### Matching a target elastic constant C33 within a set of crystals of three elements

The target is an elastic constant C33 of 277.24 GPa ± 8.00 GPa. Among 10 crystals of three elements, candidates are calculated one by one using PET-OMat-S (UPET). For each candidate, the mean nearest-neighbour distance is available from earlier calculations and is given in the table below.

```
candidate          mean nearest-neighbour distance (Å)
Cr4AlGa (P4/nmm)                                2.4751
AlCo2Ir (P4/mmm)                                2.5073
ZnRuP2 (R3m)                                    2.2756
MgHgS2 (P3m1)                                   2.5051
ZnNiSn2 (P-3m1)                                 2.5874
Mn2TeSe (P-6m2)                                 2.7401
Mn2Ni3O5 (R-3m)                                 2.1608
MnFe2Ni3 (P4/mmm)                               2.5161
HfVN2 (P-6)                                     2.0555
Rb2PtSi2 (P-3m1)                                2.7236
```

The selection is guided by earlier results for crystals of three elements: in these, the elastic constant C33 mostly falls as the mean nearest-neighbour distance rises. The first calculation, for Mn2TeSe, yields 59.14 GPa. The result is too low. Next is a crystal with a smaller mean nearest-neighbour distance: ZnRuP2, with 2.2756 Å. It gives 99.41 GPa. The last value lies below the target. Moving to a smaller mean nearest-neighbour distance, HfVN2 (2.0555 Å) is calculated, and 540.90 GPa is obtained. A straight line through the last two results places the target at a mean nearest-neighbour distance of about 2.1869 Å. The closest remaining candidate is Mn2Ni3O5 (2.1608 Å), which gives 282.08 GPa. This is the crystal that was sought, and the search ends.